### Finding the biaxial strain in the (001) plane at which CaGa4O7 (C2/c) reaches a wanted in-plane stress

We look for the biaxial strain in the (001) plane at which CaGa4O7 (C2/c) has an in-plane stress of 2.74 GPa (to within 0.30 GPa), using GFN1-xTB in tblite. Runs can be performed at -2, -1, +1 and +2 %, but not at any intermediate setting.

Our first run is at +1 % and gives 1.43 GPa. The value we have is too low, and more stretching needs more tensile stress. This places the next run at +2 %, which returns 2.69 GPa. The result falls within the tolerance, and no further runs are needed.